Finding the pressure that gives SiC (wurtzite) a chosen lattice parameter c

For SiC (wurtzite), the task is to locate the pressure that gives a lattice parameter c of 5.030 Å, with a tolerance of 0.002 Å. The runs are done with r2SCAN in VASP. We cannot choose the setting freely, because runs are possible only at 0, 2, 4 and 6 GPa.

A first calculation at 0 GPa yields 5.046 Å. Our current result is too high. We know from physics that pressure usually shortens the lattice parameters. This points to 2 GPa as the next setting, and the calculation gives 5.031 Å. This meets the target. The setting sought is 2 GPa, with 5.031 Å, found after two runs.